Searching crystals that contain iron for a target minimum direct gap

Among 10 crystals that contain iron, one with a minimum direct gap within 0.040 eV of 1.351 eV is sought. Calculations with LDA in GPAW 26.7.0 are run for one candidate at a time. Listed below is the formation energy of the candidates, as found in earlier calculations.

```
candidate,formation energy (eV/atom)
BaCdFeH6 (F-43m),-0.30
BaMgFeH6 (F-43m),-0.44
Mg2FeH6 (Fm-3m),-0.50
BaCaFeH6 (F-43m),-0.64
Sr2FeI6 (Fm-3m),-1.32
BaSrFeH6 (F-43m),-0.65
VFeSb (half-Heusler),-0.35
FeS2 (Pa-3),-0.92
NbFeSb (half-Heusler),-0.50
CeFe4P12 (Im-3),-0.85
```

The choice of candidates follows a pattern seen in earlier results for crystals that contain iron: a higher formation energy mostly comes with a larger minimum direct gap. First in line is NbFeSb, with a minimum direct gap of 1.290 eV. Since the value is below the target, a candidate with a higher formation energy is chosen: BaMgFeH6, at -0.44 eV/atom. Its result is 1.351 eV. With this result, the search has found its crystal.